Search over 14 crystals of space group P4/mmm that contain oxygen for a volume per atom of 9.75 Å³ within 0.20 Å³. Method: PBEsol in the unnamed code, one candidate per run. Candidates with their known mean atomic mass:

| candidate | mean atomic mass (u) |
|---|---|
| Ba2TiPbO6 | 63 |
| BaCaNb2O6 | 46 |
| ZnCdSn2O4 | 60 |
| Sr2NbInO6 | 48 |
| ZrTiPb2O6 | 65 |
| Sr2NbBiO6 | 57 |
| La3Ti2RuO9 | 51 |
| Sr2FeRuO6 | 43 |
| BaTiS2O | 53 |
| SrCuO2 | 46 |
| PrBi2ClO4 | 82 |
| Ba2HfTiO6 | 60 |
| CdHgO2 | 86 |
| CaZrAl2O6 | 28 |

For crystals of space group P4/mmm that contain oxygen, earlier results link a higher mean atomic mass mostly to a larger volume per atom. The next candidate is picked accordingly.

Sr2NbInO6 comes first and yields 13.63 Å³. Above the target, so a lower mean atomic mass is needed: CaZrAl2O6, at 28 u, gives 9.70 Å³. This is the crystal sought. The search took two runs.